One candidate at a time, PBE calculations in GPAW give the ionisation energy of 10 sheets that contain hafnium, with the aim of reaching 5.825 eV within 0.040 eV.

The table below collects the mean nearest-neighbour distance of the candidates, as found in earlier calculations.

\begin{tabular}{lr}
\hline
candidate & mean nearest-neighbour distance (Å) \\
\hline
Hf4TeSe3S4 & 2.615 \\
ZrHf2TiS8 & 2.510 \\
Hf2TiSeS5 & 2.504 \\
ZrHfSe2S2 & 2.601 \\
ZrHf3Se6S2 & 2.634 \\
ZrHf3SeS7 & 2.566 \\
Hf6TeSe10S & 2.665 \\
HfSn3SeS7 & 2.578 \\
Hf3Te2SeS3 & 2.647 \\
HfSnS4 & 2.565 \\
\hline
\end{tabular}

Since earlier results for sheets that contain hafnium show that those with a larger mean nearest-neighbour distance mostly have a lower ionisation energy, the mean nearest-neighbour distance of each candidate offered a guide to where its ionisation energy would lie. For the first candidate, HfSn3SeS7, the calculated ionisation energy is 6.534 eV. With the value too high, a candidate with a larger mean nearest-neighbour distance follows. Hf3Te2SeS3, whose mean nearest-neighbour distance is 2.647 Å, gives 5.010 eV. The last two results, joined by a straight line, point to a mean nearest-neighbour distance of about 2.610 Å. Running Hf4TeSe3S4 (2.615 Å), the nearest remaining, gives 5.465 eV. According to a straight line through the last two results, a mean nearest-neighbour distance of about 2.590 Å should meet the target. The closest of the remaining crystals is ZrHfSe2S2, with 2.601 Å, which gives 5.853 eV. This is the crystal sought, since its result meets the target of 5.825 eV.